**Picking out one of the sheets that contain bismuth by its effective hole mass**

Out of 10 sheets that contain bismuth, which one has an effective hole mass of 2.6 mₑ within 0.1 mₑ? Candidates are calculated one at a time with PBE+D3(BJ) in VASP 6.6.1 to answer this. For each candidate, the minimum direct gap is known from previous calculations and is shown below.

| candidate | form | minimum direct gap (eV) |
|---|---|---|
| Y2Bi2Te3Se3 | single layer | 1.605 |
| BiTeCl | 2 layers | 1.110 |
| ScBi2SbTe6 | single layer | 1.248 |
| Bi2Te3 | 2 layers | 0.590 |
| Bi3SbTe5Se | 3 layers | 0.322 |
| BiSb3Te6 | 3 layers | 0.305 |
| InBiTe2Se | single layer | 0.816 |
| Bi2Sb4Te6Se3 | 2 layers | 0.503 |
| Bi2Se3 | 2 layers | 0.523 |
| Ta2BiPS4O4 | single layer | 2.493 |

Since earlier results for sheets that contain bismuth show that a larger minimum direct gap mostly comes with a larger effective hole mass, that relation is used to decide which candidate to try.

1. For the first candidate, ScBi2SbTe6, the calculated effective hole mass is 0.9 mₑ.
2. The value falls short, so the next choice is Ta2BiPS4O4, whose minimum direct gap of 2.493 eV is larger. Its result is 2.6 mₑ.

This is the one we were after, which ends the search after two runs.